We look for the share of Ga replaced by B at which GaAlN2 (P3m1) has a band gap of 2.9 eV, within 0.1 eV, using PBE calculations in VASP. Calculations are available only at the following settings: 0, 33.3, 66.7 and 100 %.

The first run, at 33.3 %, gives 3.2 eV. The value is above the target, but the direction is not yet known, so we try 0 %. This gives 2.7 eV. No setting meets the tolerance. The target of 2.9 eV lies between the results for the neighbouring settings 0 % and 33.3 %, but neither is close enough. The nearer one is 0 %, with 2.7 eV. A straight line between the two results reaches the target at about 13 %.